### Search over strain along [010] under uniaxial stress for a chosen volume per atom of BiSCl (Pnma)

This section searches for the strain along [010] under uniaxial stress at which BiSCl (Pnma) has a volume per atom of 24.82 Å³, within 0.02 Å³. The runs use PBE+D3(BJ) in GPAW. Results are available for -4.5, -3, -1.5 and 0 %, and nowhere in between.

Starting at 0 % gives a value of 25.18 Å³. The value so far is too high. Since stretching a crystal usually gives it more volume, the next run uses −3 %, which gives 24.95 Å³.

The last two runs, joined by a straight line, point to about −4.7 %. The nearest setting available is −4.5 %, and it gives 24.82 Å³. This is within the tolerance, so the search ends here.

Below is a record of each run described so far, listed in the order in which it was carried out.

<table>
<tr><th>strain (%)</th><th>volume per atom (Å³)</th></tr>
<tr><td>0</td><td>25.18</td></tr>
<tr><td>−3</td><td>24.95</td></tr>
<tr><td>−4.5</td><td>24.82</td></tr>
</table>